For CoMoB (Pnma), the question was at which biaxial strain in the (010) plane its strain normal to the plane would equal -0.69 %, within 0.09 %. It was answered with PBE calculations run in VASP 6.6.1. The calculations could be set up only at the following settings: -1, -0.5, +0.5 and +1 %.

At -1 %, the first result was 0.95 %. At this point the result was too high. It is known that a crystal that is stretched in a plane usually gets thinner across it, so the search moved to -0.5 %. This gave 0.47 %. From the last two runs, a linear estimate placed the target near +0.71 %. The closest setting that could be used was +0.5 %, where the value was -0.47 %. The last step went the right way but not far enough, so the next run was at +1 %, further on. It gave -0.94 %. Since +0.5 % and +1 % are neighbouring settings and their results enclosed -0.69 %, no further runs were possible. Neither was within the tolerance. The closest value, -0.47 %, came from +0.5 %, and a straight line between the two results reached the target at about +0.73 %.